The aim of this part of the work was to locate the biaxial strain in the (0001) plane for which the in-plane stress of CdPSe3 (R-3) equals 1.2 GPa within a tolerance of 0.2 GPa. The calculations were carried out with r2SCAN+D3(BJ) in VASP 6.6.1. Since runs are possible only at -2, -1, +1 and +2 %, the answer is restricted to these values.

At -1 %, the initial run gives -1.2 GPa. It is known that more stretching needs more tensile stress. As the current result was too low, this pointed to +1 % as the next setting, and the run there gave 1.1 GPa. This is close enough to the target of 1.2 GPa to fall within the tolerance, which ended the search.